We look for the biaxial strain in the (10-10) plane that gives Mg5ZnO6 (P31m) a density of 3.299 g/cm³, within 0.005 g/cm³. Each run is a PBEsol calculation in VASP. Runs were possible at a fixed set of settings only. These were 0, +1, +2 and +3 %.

We start at +2 %. The result is 3.235 g/cm³.

It is known that stretching a crystal usually lowers its density. With the value too low, the search turns to 0 %. The result there is 3.302 g/cm³.

This is close enough to the target of 3.299 g/cm³. The search stops after two runs.